Effect of share of Ga replaced by In on the maximum zone-centre vibration frequency of GaAlP2 (R3m)

At which share of Ga replaced by In does the maximum zone-centre vibration frequency of GaAlP2 (R3m) reach 409.61 cm⁻¹, within 0.40 cm⁻¹? Calculations with PBE in the unnamed code answer this. The data set covers 0, 33.3, 66.7 and 100 % and no other settings.

The first run, at 33.3 %, gives 418.05 cm⁻¹.

This is too high. One run does not show which way to go, so a second run is made at 0 %. It gives 426.92 cm⁻¹.

The last two runs give a linear estimate of about 65 %. The next run is at 66.7 %, the nearest available setting. It gives 409.34 cm⁻¹.

The result is within the tolerance, so no further run is needed.